We screen 13 crystals that contain mercury for a mean nearest-neighbour distance of 3.316 Å, within 0.020 Å, calculating one candidate after another with PBEsol in VASP.

The mean atomic mass of each candidate is already known:

| candidate | mean atomic mass (u) |
|---|---|
| MgCd2Cu2HgO6 (Cm) | 56.1 |
| Cd5Hg2S7 (R3m) | 84.8 |
| Cd3HgTe2S2 (P3m1) | 107.1 |
| LaHg3 (Cu3Au type) | 185.2 |
| Cd4HgTe4S (Imm2) | 119.3 |
| Mg3HgSe2S2 (P3m1) | 61.9 |
| HgPb2TeS2 (P3m1) | 134.5 |
| Ga3Hg (P6_3/mmc) | 102.4 |
| GaAgHg2S4 (I-42m) | 88.4 |
| MgHg3Se4 (Pm) | 117.7 |
| GaCuHg2S4 (I-42m) | 82.8 |
| Mg4HgTe5 (I-4) | 93.6 |
| Hg3TeSe2 (P3m1) | 147.9 |

For crystals that contain mercury, earlier results show mean atomic masses and mean nearest-neighbour distances rising together in most cases, and the choice of candidates follows this.

We start with MgHg3Se4, which gives 2.620 Å. Since the value falls short of the target, LaHg3 follows, with a higher mean atomic mass (185.2 u) and a result of 3.305 Å. This lies within tolerance, so this crystal is the one sought.